### Searching among crystals of three elements for a chosen density

The task is to find, among 12 crystals of three elements, one with a density of 4.853 g/cm³, give or take 0.300 g/cm³. Candidates are calculated one by one with r2SCAN in the unnamed plane-wave code.

The table below gives the mean atomic mass, already known, for each of the candidates.

```
candidate  structure  mean atomic mass (u)
MgCO3           R-3c                    17
In2CS            R3m                    68
ZnCd5Te6        P31m                   116
RbSrAu10      P6/mmm                   179
MgMoO4        I4_1/a                    31
KCdSb         P4/nmm                    91
AlNi4Ge3       Im-3m                    60
Al5InSb6        C222                    82
Ti3CdC         Pm-3m                    54
Ga3In5Pt4      P-43m                   130
Mg2SnS3        P-3m1                    44
Y4Sb2Te3       P-43m                   109
```

Earlier results for crystals of three elements show that those with a higher mean atomic mass mostly have a higher density as well, which helps to guide the choice.

Beginning with MgCO3, we obtain a density of 3.018 g/cm³. Too low, so we turn to a higher mean atomic mass, choosing Mg2SnS3 (44 u), which gives 3.638 g/cm³. A straight line through the last two points suggests a mean atomic mass near 97 u. Of those left, KCdSb (91 u) comes closest, and yields 4.703 g/cm³. This crystal is the one the search set out to find.